Exercise: adjusting the pressure to set the volume per atom of ScTaO4 (Cmc2_1)

The task is to find the pressure at which ScTaO4 (Cmc2_1) has a volume per atom of 12.20 Å³, within 0.05 Å³. The calculations are carried out with MACE-MPA-0+D3(BJ) in MACE. The runs are restricted to 0, 3, 6 and 12 GPa, and no other settings can be used.

The first run, at 0 GPa, gives 12.77 Å³. At this stage the value is too high. We know that pressure lowers the volume per atom, so we move to 6 GPa and obtain 12.18 Å³. This is within the tolerance, so the search stops here.